# A search over crystals of space group F-43m for a chosen value of mean nearest-neighbour distance

The question is which of 14 crystals of space group F-43m reaches a mean nearest-neighbour distance of 1.87 Å, within 0.04 Å. We answer it by calculating one candidate after the other with SevenNet-0 in SevenNet 0.13.0.

The table below lists the mean atomic mass of each candidate, which is already known.

```
candidate   mean atomic mass (u)
GaMo4S8                     54.6
KLaZrNbO6                   45.8
MoTeS                       85.2
InAgIr4O8                   80.0
SrLaCuTeO6                  51.4
RbKHfCl6                    57.3
SiCO4                       17.3
KEuHfNbO6                   55.8
TaNbMn4                     82.3
ZrHfMo4                    108.9
FeCoNi2                     58.0
BaSrTiNbO6                  46.2
MgPt4Sn                    153.9
Li4CoF7                     18.3
```

We let earlier results for crystals of space group F-43m guide the choice. In those, a higher mean atomic mass mostly came with a larger mean nearest-neighbour distance.

We begin with MgPt4Sn, for which the calculation gives 2.82 Å.

The result is above the target. We therefore try FeCoNi2, with a lower mean atomic mass of 58.0 u, and obtain 2.43 Å.

The value lies above the target. Moving to a lower mean atomic mass, we calculate Li4CoF7, whose mean atomic mass is 18.3 u, and get 1.87 Å.

The search is finished, since this crystal comes close enough to 1.87 Å. It took three runs.